Objective: find the biaxial strain in the (100) plane at which the minimum direct gap of CsRbSn2Br6 (P4/mmm) reaches 0.53 eV within 0.01 eV. Each run is a PBEsol calculation in SIESTA. Structures used in these calculations had been relaxed with r2SCAN. Runs are available only at the following settings: 0, +1, +2 and +3 %.

Starting at 0 %, the result is 0.42 eV.

First run: boundary setting, value too low. Consequently only one direction is open. The next run, with +1 %, returns 0.47 eV.

A straight line through the two most recent results crosses the target at approximately +2.2 %. Calculated at +2 %: 0.53 eV.

This value lies within the tolerance around the target of 0.53 eV, so the search stops here.

Summary of all runs, in the order carried out:

```
strain (%)  minimum direct gap (eV)
0                              0.42
1                              0.47
2                              0.53
```